At which shear strain between [11-20] and [0001] does the mean nearest-neighbour distance of MoP (WC type) come to 2.433 Å, within 0.002 Å? We answer this with calculations using r2SCAN+D3(BJ)-ATM in the unnamed code. Runs are possible only at 0, +1.2, +2.4 and +3.6 %, and the search therefore stays within this set.

At +3.6 %, the first calculation yields 2.409 Å. The value from the first run is too low. That run used an extreme setting, so the search moves to the one side left open and tries +1.2 %. The result is 2.433 Å. This lies within the tolerance, and the search ends after two runs.